The following runs, performed with MACE-MPA-0 in MACE 0.3.16, seek the biaxial strain in the (001) plane that brings the mean nearest-neighbour distance of SiGe (P2_1/m) to 2.384 Å, with a tolerance of 0.002 Å. Calculations are available only at the following settings: -2, -1, 0, +1 and +2 %.

The initial setting is 0 %, and the corresponding result is 2.387 Å. So far the result is too high. It is known that stretching a crystal usually moves its atoms apart. The search therefore moves to −1 %, which yields 2.379 Å. No available setting meets the tolerance. The target of 2.384 Å lies between the results for the neighbouring settings −1 % and 0 %, but neither is close enough. The closer of the two is 0 %, with 2.387 Å. Linear interpolation between the two results reaches the target at about −0.4 %.